We want to know at what share of In replaced by Ga the elastic constant C44 of AlIn3O6 (R3) comes to 77.4 GPa, give or take 0.3 GPa. To find out, we run PBEsol in the unnamed plane-wave code. The available settings are 0, 33.3, 66.7 and 100 %. Nothing in between can be computed.

We start at 0 % and get 71.5 GPa.

The first run used the setting at one end of the range, and its result was too low. That leaves only the settings on one side, so the next run uses 33.3 %, which gives 77.2 GPa. This value is close enough to the target, and we stop after two runs.